Calculations with r2SCAN+rVV10, run in the unnamed plane-wave code, are used to find the pressure that brings the lattice parameter c of AlB2N3 (R32) to 18.71 Å, allowing 0.05 Å either way. Any answer has to come from a short list, since runs are available at 0, 0.5, 1 and 2 GPa and nowhere in between.

We begin at 0 GPa, which yields 18.86 Å.

Because pressure usually shortens the lattice parameters, a value that is too high points towards 0.5 GPa. Running that setting yields 18.61 Å.

The search ends without a match. The target of 18.71 Å lies between the results for 0 GPa and 0.5 GPa, which are neighbouring settings, but neither comes within the tolerance. The closer of the two is 0.5 GPa, at 18.61 Å, and a straight line between the two results would reach the target at about 0.30 GPa.